Choosing among crystals with the zinc-blende structure by minimum direct gap

The task is to find, among 13 crystals with the zinc-blende structure, one with a minimum direct gap of 5.82 eV within 0.20 eV. Candidates are calculated one after another using G0W0@LDA in ABINIT. Each crystal structure was first relaxed with PBEsol, and the calculations were then performed on the relaxed structures. The table below lists the mean atomic mass of each candidate, which is already known.

| candidate | mean atomic mass (u) |
|---|---|
| GaN | 41.87 |
| CdS | 72.23 |
| AgCl | 71.66 |
| GaAs | 72.32 |
| AlN | 20.49 |
| GaP | 50.35 |
| SiSn | 73.40 |
| BAs | 42.87 |
| AlAs | 50.95 |
| SiGe | 50.36 |
| SiC | 20.05 |
| BeSe | 43.99 |
| AlP | 28.98 |

In earlier results for crystals with the zinc-blende structure, crystals with a higher mean atomic mass have usually had a smaller minimum direct gap. The search makes use of this trend. First, BeSe is calculated, giving a minimum direct gap of 5.59 eV. Too low. A lower mean atomic mass should help, so BAs is next, with a mean atomic mass of 42.87 u. It gives 4.19 eV. The rule of thumb fails here: BAs lies further from the target than before. The mean atomic mass is not all that counts, and the search continues. To bring the value up, we pick a crystal with a lower mean atomic mass: AlN, at 20.49 u. This gives 5.79 eV. That is within the tolerance, so the search ends here after three runs.